### Finding a crystal with a set minimum direct gap among crystals of three elements

This part of the report searches 17 crystals of three elements for one with a minimum direct gap of 3.00 eV, within 0.20 eV, and the minimum direct gap of each candidate is calculated in turn with r2SCAN in VASP 6.6.1. The geometries were not relaxed as part of these calculations, but had been relaxed beforehand with PBEsol.

The table below lists the known mean atomic mass of all the candidates.

| candidate | mean atomic mass (u) |
|---|---|
| Si3SnO8 (R3m) | 27.58 |
| SiSnSe4 (C2) | 77.11 |
| NaClO3 (P2_13) | 21.29 |
| SiCO4 (I4_1md) | 17.35 |
| MgAs2O6 (P4_2/mnm) | 30.02 |
| KNbO3 (Amm2) | 36.00 |
| Li2Si2O5 (Ccc2) | 16.67 |
| Mg5SeS4 (R3m) | 32.87 |
| CdSnP2 (I-42d) | 73.27 |
| NaTaO3 (P4/mbm) | 50.39 |
| Al2InP3 (Cm) | 43.62 |
| CdTiO3 (R3c) | 41.65 |
| Hf4TiO10 (C2/m) | 61.45 |
| PbTeO3 (P2_1/m) | 76.56 |
| Ga3In2N5 (R-3m) | 50.88 |
| MgPbS2 (R-3m) | 73.91 |
| Mg3CdO4 (Cm) | 31.17 |

Among crystals of three elements, previous results suggest that when the mean atomic mass is higher, the minimum direct gap is mostly smaller, so this relation was used to select candidates. I started with PbTeO3, and its minimum direct gap comes out as 2.56 eV. The result is too low, which points to a lower mean atomic mass. The next candidate is therefore CdSnP2, with a mean atomic mass of 73.27 u, and it gives 0.84 eV. Contrary to the rule of thumb, the result for CdSnP2 went away from the target, showing that the mean atomic mass is not all that counts, and so the search carries on. Because the last result is too low, Al2InP3 was taken next, as its mean atomic mass of 43.62 u is lower, and the calculation gives 2.20 eV. According to a straight line through the last two results, a mean atomic mass of about 26.18 u should meet the target. The closest of the remaining crystals is Si3SnO8, with 27.58 u, which gives 3.92 eV. From a linear estimate based on the last two results, the target lies at a mean atomic mass of about 36.16 u. I therefore chose KNbO3, the nearest remaining candidate with 36.00 u, which gives 3.23 eV. The last two results give a straight line that reaches the target at a mean atomic mass of roughly 38.81 u, and CdTiO3, whose mean atomic mass of 41.65 u is nearest among those left, gives 3.02 eV. Since this result lies within the tolerance, this crystal is the one being looked for, and the search was complete after six runs.